Selecting among crystals that contain tungsten by formation energy

The search asks which of 11 crystals that contain tungsten has a formation energy of -0.5816 eV/atom, within 0.0400 eV/atom. The formation energy is calculated with LDA in VASP, one candidate at a time.

Each candidate's mean atomic mass was already known, and these values are collected below.

\begin{tabular}{lr}
\hline
candidate & mean atomic mass (u) \\
\hline
Zr2HfTaNb4W4 (Pmm2) & 137 \\
TiW2 (CdI2 type) & 139 \\
TaWCN (Pmn2\_1) & 98 \\
PtW (P4/nmm) & 189 \\
CuW (Cmme) & 124 \\
PtW2 (fluorite) & 188 \\
ZrWGe (Ima2) & 116 \\
WMoO5 (Amm2) & 51 \\
W3MoN4 (Pmn2\_1) & 88 \\
NbWB2 (Amm2) & 75 \\
AgW3S3 (P6\_3/m) & 108 \\
\hline
\end{tabular}

For crystals that contain tungsten, earlier results show that the mean atomic mass and the formation energy mostly rise together, with a higher mean atomic mass usually meaning a higher formation energy. This pattern guided which candidates were tried. The search starts with CuW, whose formation energy comes out at 0.2338 eV/atom. To bring the value down, the search turns to NbWB2, which has a lower mean atomic mass of 75 u. Its result is -0.6514 eV/atom. From a straight line through the previous two points, the target should correspond to a mean atomic mass of about 79 u. The candidate nearest to this is W3MoN4, with 88 u, which gives -0.5831 eV/atom. This crystal is the one that was looked for, and the search stopped here.